The target is a basal-plane lattice thermal conductivity at 300 K of 43.2 W/(m K) for LiCoO2 (R-3m), with a tolerance of 0.7 W/(m K). The biaxial strain in the (0001) plane is varied, and each setting is calculated with PBEsol in VASP 6.6.1. Only the values -1.5, -0.75, 0, +0.75 and +1.5 % can be sampled in the calculations.

At +0.75 %, the first run gives 35.6 W/(m K). This is too low. One run does not show which way to go, so a second run is made at +1.5 %. It gives 32.2 W/(m K). The last two runs, joined by a straight line, point to about -0.93 %. At -0.75 %, the nearest available setting, the result is 43.3 W/(m K). The value is within the tolerance. No further runs are needed. The search took three runs.